I have 13 films with (010) faces to choose from and want one with a density of states near the Fermi level of 1.031 states/eV per atom, within 0.040 states/eV per atom. The density of states near the Fermi level is calculated with PBEsol in Quantum ESPRESSO 7.5, candidate by candidate. The table shows the mean nearest-neighbour distance of the candidates, taken from earlier calculations.

```
candidate         crystal structure                    film  mean nearest-neighbour distance (Å)
TaNb2C3(010)                   Immm                   6.7 Å                                2.149
TaW(010)                       Cmm2                   4.6 Å                                2.652
Zr6CN5(010)                    Cmmm                  13.7 Å                                2.235
Pt2SiGe(010)                 Pmc2_1                  18.0 Å                                2.415
AlFeCo2(010)                      –  8 Å, Al at the surface                                2.379
TaNbB2(010)                    Amm2                   9.8 Å                                2.082
PdPtGe2(010)                 P2_1/m                   5.5 Å                                2.457
NiCuRu(010)                    Imm2                   5.4 Å                                2.494
PtSi(010)                      Pnma                   7.2 Å                                2.369
TiTaMo2(010)                      –  9 Å, Ta at the surface                                2.644
HfTi3N2(010)                   Amm2                  10.4 Å                                2.064
Ta2AsP(010)                    Imm2                  10.2 Å                                2.512
Ir3Ru3S2O10(010)                  –  10 Å, S at the surface                                1.966
```

Earlier results for films with (010) faces show that those with a larger mean nearest-neighbour distance mostly have a higher density of states near the Fermi level. I use this to guide my choice.

I begin the search with Pt2SiGe(010) and obtain a density of states near the Fermi level of 0.371 states/eV per atom. That is too low, so I turn to a crystal with a larger mean nearest-neighbour distance: TaW(010), whose mean nearest-neighbour distance is 2.652 Å. It gives 1.256 states/eV per atom. A straight line through the last two results puts the target at a mean nearest-neighbour distance of about 2.592 Å. Of the crystals left, TiTaMo2(010) comes nearest, with 2.644 Å, and it gives 0.987 states/eV per atom. If the results so far and the search rule are right, the wanted crystal has a mean nearest-neighbour distance between 2.644 Å and 2.652 Å. I find no untried candidate in that range, so I end the search here. The closest I got was TiTaMo2(010), at 0.987 states/eV per atom, against a target of 1.031 states/eV per atom.